### Finding a crystal with a chosen electron affinity among films that contain indium

Problem: among 12 films that contain indium, find one with an electron affinity within 0.03 eV of 3.64 eV. Method: PBEsol, in Quantum ESPRESSO, calculating one candidate after another.

For each candidate, the band gap is available from earlier calculations, as listed here.

| candidate | crystal structure | film | band gap (eV) |
|---|---|---|---|
| Ga5InAs6(10-10) | P31m | 12.1 Å | 1.117 |
| Al2GaInSb2P2(010) | Cm | 6.2 Å | 0.515 |
| Al2In2BAs5(010) | Cm | 6.0 Å | 0.263 |
| AlIn3P4(11-20) | P3m1 | 10.2 Å | 1.465 |
| Al4InAs3P2(11-20) | R3m | 4.0 Å | 1.905 |
| AlIn2Sb3(100) | I-4m2 | 9.1 Å | 0.690 |
| Ga3In2As4P(100) | I-4m2 | 8.2 Å | 0.936 |
| GaIn4As5(11-20) | R3m | 4.2 Å | 1.498 |
| In5SbP4(11-20) | R3m | 8.5 Å | 1.083 |
| AlIn2P3(100) | Imm2 | 8.1 Å | 1.342 |
| In2AsN(11-20) | P3m1 | 3.9 Å | 1.372 |
| AlGaInAs3(100) | – | 8 Å, As at the surface | 0.915 |

Earlier calculations on films that contain indium show that the electron affinity mostly decreases as the band gap increases. This rule, which we apply only to films that contain indium, guides the choice.

A calculation for Ga5InAs6(10-10) comes first and yields 3.96 eV. This is too high, so we turn to a crystal with a larger band gap: GaIn4As5(11-20), with 1.498 eV. It gives 3.65 eV. The result fits the target of 3.64 eV, so this is the crystal we wanted. In all, the search took two runs.